### CdZnS2 (P3m1): the strain along [1-100] under uniaxial stress that gives a wanted mean nearest-neighbour distance

We searched for the strain along [1-100] under uniaxial stress that brings the mean nearest-neighbour distance of CdZnS2 (P3m1) to 2.365 Å within 0.001 Å, using PBEsol in VASP 6.6.1. No setting other than -3.6, -2.4, -1.2 and 0 % can be run.

The run at 0 % comes first and gives 2.373 Å.
-1.2 % is run next, because the value is too high and stretching a crystal usually moves its atoms apart. It gives 2.369 Å.
A straight line through the last two runs reaches the target near -2.4 %. The nearest available setting, -2.4 %, gives 2.365 Å.
That is within tolerance, so no further run is needed. The search took three runs.